**Selecting a crystal by elastic constant C12 from among crystals that contain magnesium**

This workflow searches 11 crystals that contain magnesium for an elastic constant C12 of 94 GPa, accepting results within 4 GPa. Each candidate is calculated in turn with PET-OMat-S in UPET. Values of volume per atom from earlier calculations are available for all candidates:

```
candidate    structure  volume per atom (Å³)
Mg4ZnCd3Te8        R3m                  34.5
MgTl2C2          P-3m1                  17.3
MgPtAs2            R3m                  24.5
MgTiN2            P3m1                  11.1
YMgInAu          F-43m                  22.4
LiMgCo12P8       P-6m2                  11.3
Mg3CdO4          P-4m2                  13.3
Mg3Cu3As4        P-43m                  20.3
LiMgHgPd         F-43m                  17.4
NaMgSb          P4/nmm                  28.0
Mg5TeSe2S2         R3m                  26.7
```

The choice of candidate is guided by earlier results for crystals that contain magnesium: in these, the volume per atom and elastic constant C12 mostly move in opposite directions, so a larger volume per atom points to a lower elastic constant C12.

First, Mg3CdO4 is calculated, giving 48 GPa. The result lies below the target. We therefore move to a smaller volume per atom and try MgTiN2 (11.1 Å³), which gives 533 GPa. Linear estimate for the volume per atom at the target: about 13.1 Å³. Nearest remaining candidate: LiMgCo12P8, at 11.3 Å³, giving 120 GPa. The search ends here without a match. On the basis of the results so far and the rule guiding the search, the wanted crystal should have a volume per atom between 11.3 Å³ and 13.3 Å³, but none of the candidates not yet calculated falls in that range. The closest result was that of LiMgCo12P8, at 120 GPa.